At which biaxial strain in the (001) plane does the mean nearest-neighbour distance of MgPb2SeS2 (Immm) reach 2.76 Å, within 0.01 Å? This was determined with PBE calculations in VASP 6.6.1. At -3.6, -2.4, -1.2 and 0 %, and at no other setting, runs could be performed.

The first run, at 0 %, gives 2.83 Å. So far the result is too high, and stretching a crystal usually moves its atoms apart. The search therefore moves to −1.2 %, where the value is 2.80 Å. From a straight line through the two most recent results, the target should be met at roughly −2.8 %. At −2.4 %, the nearest available setting, the result is 2.78 Å. A linear estimate from the last two points puts the target near −3.6 %, so the next run is at −3.6 %, the closest available setting. It yields 2.76 Å. Since this is within the tolerance, no further runs are needed, and the search is complete after four runs.